Here the question is which of 11 crystals that contain palladium reaches a maximum zone-centre phonon frequency without LO shift of 203.69 cm⁻¹, give or take 7.00 cm⁻¹. The maximum zone-centre phonon frequency without LO shift is computed for one candidate at a time, with MACE-MPA-0 in MACE.

The mean nearest-neighbour distance of each candidate is known from earlier calculations and is listed in the table below.

```
candidate    structure  mean nearest-neighbour distance (Å)
Pd4SiGe           C2/m                                2.519
FeNiPdPt          Pmmm                                2.662
Co2NiPd          P-6m2                                2.516
CoNiPd2           Pmm2                                2.561
Fe3Pd             C2/m                                2.575
PdIrSi2         P2_1/m                                2.430
Zr3CoPd2Ge3       Amm2                                2.587
Pd3RuSi2Ge2         Pm                                2.461
Li2AlPd          F-43m                                2.639
TaPd3           I4/mmm                                2.783
CuPdSn2           Pnnm                                2.692
```

We can use a trend from earlier results for crystals that contain palladium: those with a larger mean nearest-neighbour distance mostly show a lower maximum zone-centre phonon frequency without LO shift.

1. First, Pd4SiGe is calculated, with a result of 295.95 cm⁻¹.
2. The result is too high. Going to a larger mean nearest-neighbour distance leads us to Li2AlPd (mean nearest-neighbour distance 2.639 Å), with a result of 406.33 cm⁻¹.
3. This goes against the rule: Li2AlPd is further from the target, not closer. The mean nearest-neighbour distance evidently does not decide everything, and the search goes on. Since the result is above the target, the next candidate should have a larger mean nearest-neighbour distance. We choose TaPd3 (2.783 Å), which gives 190.19 cm⁻¹.
4. The result is too low. Going to a smaller mean nearest-neighbour distance leads us to CuPdSn2 (mean nearest-neighbour distance 2.692 Å), with a result of 206.96 cm⁻¹.

The result is within the tolerance, so this is the crystal we were looking for.